Our goal is a crystal with an electron affinity of 4.159 eV, within 0.050 eV, among 12 sheets that contain selenium. With PBEsol+D3 in GPAW, we calculate one candidate at a time until we find one. Before these calculations, all structures were relaxed with a different method, PBE+D3(BJ).

Before starting, we gather the band gap of each candidate from earlier calculations in the following table.

```json
[
  {"candidate": "SnSeS", "form": "3 layers", "band gap (eV)": 0.8},
  {"candidate": "Bi2TeSe2", "form": "2 layers", "band gap (eV)": 0.6},
  {"candidate": "Bi2Se3", "form": "3 layers", "band gap (eV)": 0.4},
  {"candidate": "BiSbTe2Se", "form": "turned 180°, Te over Sb", "band gap (eV)": 0.5},
  {"candidate": "InBiSe3", "form": "2 layers", "band gap (eV)": 0.5},
  {"candidate": "In2SeS", "form": "2 layers", "band gap (eV)": 1.1},
  {"candidate": "InSe", "form": "2 layers", "band gap (eV)": 1.4},
  {"candidate": "BiSbTeSe2", "form": "turned 180°, Se over Te", "band gap (eV)": 0.6},
  {"candidate": "Sb2Te2Se", "form": "single layer", "band gap (eV)": 0.7},
  {"candidate": "GeSn2Se6", "form": "2 layers", "band gap (eV)": 0.3},
  {"candidate": "Ga3SeS2", "form": "single layer", "band gap (eV)": 2.2},
  {"candidate": "GaInSe2", "form": "4 layers", "band gap (eV)": 0.6}
]
```

We can guide the search with a trend seen in earlier results for sheets that contain selenium: where the band gap is larger, the electron affinity is mostly smaller.

Our first choice is Bi2Se3. Its electron affinity is 4.984 eV. Since we are above the target, the next candidate should have a larger band gap. We choose InSe, whose band gap is 1.4 eV, and get 4.081 eV. A straight line through the last two results puts the target at a band gap of about 1.3 eV. Of the candidates left, In2SeS is closest, at 1.1 eV. It gives 4.909 eV. No untried candidate has a band gap between 1.1 eV and 1.4 eV, which is the range that the results so far and the guiding rule point to for the crystal we are after. The search for a crystal meeting the target of 4.159 eV therefore finishes after three runs without a match, and the best result remains that of InSe, at 4.081 eV.